### Which biaxial strain in the (100) plane brings FeSeS (Pmn2_1) to the target in-plane stress?

At which biaxial strain in the (100) plane does the in-plane stress of FeSeS (Pmn2_1) come to -8.0 GPa, within 0.8 GPa? We answer this with PET-OMAD-S calculations in UPET. Calculations are only available at the following settings: -2.4, -1.2, +1.2 and +2.4 %.

To begin with, we calculate at +2.4 % and get 6.7 GPa. The value so far is too high. Since more stretching needs more tensile stress, the next setting to try is -1.2 %, which gave -3.9 GPa. Following a straight line through the last two runs, the target falls at about -2.6 %. So the next run is at -2.4 %, the nearest available setting, giving -8.5 GPa. With that, the result is within the tolerance and the search is done.